Using PBEsol in VASP, we calculate the density of BaAg2Pb (R-3m) at several values of the strain along [0001] under uniaxial stress until it reaches 8.19 g/cm³, within 0.01 g/cm³. Here the available settings are -3, -2, -1 and 0 %, and results exist for no others.

The first run, at 0 %, gives 8.08 g/cm³.

We know that stretching a crystal usually lowers its density. With the value so far too low, this tells us to continue with -1 %, and that run yields 8.14 g/cm³.

The linear estimate from the last two runs is about -1.8 %, so the next run is at the nearest available setting, -2 %. It gives 8.19 g/cm³.

Since this lies within the tolerance of the target value, we stop here, having made three runs in total.

Each run mentioned above appears once in the table that follows, in the order it was done.

```json
[
  {"strain (%)": 0, "density (g/cm³)": 8.08},
  {"strain (%)": -1, "density (g/cm³)": 8.14},
  {"strain (%)": -2, "density (g/cm³)": 8.19}
]
```